Selecting from crystals that contain oxygen by their band gap

Here we search among 11 crystals that contain oxygen for one with a band gap of 5.34 eV, within 0.20 eV. Each candidate is calculated in turn with r2SCAN+D3(BJ) in VASP. For every candidate we already know the mean atomic mass, given in the following table.

| candidate | structure | mean atomic mass (u) |
|---|---|---|
| MgSiO3 | Cmcm | 20.1 |
| NiO2 | CdI2 type | 30.2 |
| CSO | R3m | 20.0 |
| H2C6S2I2O | P-1 | 31.4 |
| Bi2Te2O | C2/m | 137.8 |
| ZrMo2O8 | C2/m | 37.4 |
| ScHO2 | Pnma | 19.5 |
| Si3GeO8 | P3 | 23.7 |
| BiBrO | P4/nmm | 101.6 |
| GaInO2 | R3m | 54.1 |
| MgGeO3 | R-3 | 29.0 |

Among crystals that contain oxygen, a higher mean atomic mass has mostly gone together with a smaller band gap in earlier results. This helps us decide which candidate to try.

1. Starting with MgSiO3, we get 6.17 eV.
2. The value is too high. H2C6S2I2O has a higher mean atomic mass, namely 31.4 u, so it comes next, giving 0.00 eV.
3. To bring the result up, we choose Si3GeO8, whose mean atomic mass is lower at 23.7 u. The calculation gives 5.39 eV.

So this is the crystal in question, and no further candidates need to be checked.